## Determination of the biaxial strain in the (0001) plane that gave LiLa2FeO6 (R-3) the wanted maximum atomic spin moment

For LiLa2FeO6 (R-3), the biaxial strain in the (0001) plane was sought at which the maximum atomic spin moment equalled 2.620 μB to within 0.004 μB. All runs used HSE06 in Quantum ESPRESSO. The crystal structures had been relaxed with r2SCAN beforehand. Only the settings -2.4, -1.2, 0, +1.2 and +2.4 % were available for runs.

At 0 %, the initial run yielded 2.597 μB. Too low. A further run at +1.2 % was made to establish the direction and returned 2.619 μB. This satisfied the target value, 2.620 μB, within the tolerance. The search was stopped after two runs.